Searching gold-doped crystals for a target change in volume per atom

The aim is a change in volume per atom of -0.7 %, within 0.1 %, among 11 gold-doped crystals. Each candidate gets its own MACE-MPA-0 calculation in MACE. Distances to the site's neighbours for each candidate, from earlier calculations:

```
candidate     crystal structure                                                              defect  mean distance to neighbours (Å)
Pt2Si                      P31m                                          Au-doped, cell of 27 atoms                           2.8725
MgHfSi2O7                    C2                                          Au-doped, cell of 44 atoms                           2.4985
Fe3Ni4Pd3Pt2               P2/m                                          Au-doped, cell of 24 atoms                           2.6992
MgCN2                  P6_3/mmc                                          Au-doped, cell of 72 atoms                           2.3993
Ga5Ni                    I4/mcm                                          Au-doped, cell of 24 atoms                           2.7512
Co3Ni2Si10                 C2/m                                          Au-doped, cell of 30 atoms                           2.5464
Ni9Sn2Sb                 P4/mmm                                          Au-doped, cell of 48 atoms                           2.7115
BeTeO4                      I-4                                          Au-doped, cell of 30 atoms                           2.0390
Th3Tl5                     Cmcm                                          Au-doped, cell of 32 atoms                           3.2590
GeTe                        R3m                                          Au-doped, cell of 32 atoms                           3.1619
NiO                        R-3m  Au-doped, −3% biaxial strain in the (0001) plane, cell of 28 atoms                           2.2505
```

Guiding the choice: in earlier results for gold-doped crystals, those with a larger distance to the site's neighbours mostly had a smaller change in volume per atom.

A first calculation on Au-doped MgHfSi2O7 returns 1.8 %. Too high. Next is Au-doped Pt2Si, which has a larger distance to the site's neighbours (2.8725 Å), giving 0.5 %. The linear estimate from the last two results is a distance to the site's neighbours of about 3.2177 Å. Of the crystals left, Au-doped Th3Tl5, at 3.2590 Å, is nearest, and it gives -0.7 %. That matches the target within tolerance, and the search ends with this crystal.